For Ni3Si2Ge (Pmm2), we vary the biaxial strain in the (001) plane until the volume per atom matches 11.893 Å³ within 0.030 Å³. All runs use MACE-MPA-0 in MACE 0.3.16. The available settings are limited to -1, 0, +1 and +2 %.

A first run at 0 % gives a value of 12.076 Å³. We know that stretching a crystal usually gives it more volume. As the present value is too high, the search continues with -1 % and obtains 11.910 Å³. The search therefore ends after two runs, since the result falls within the tolerance.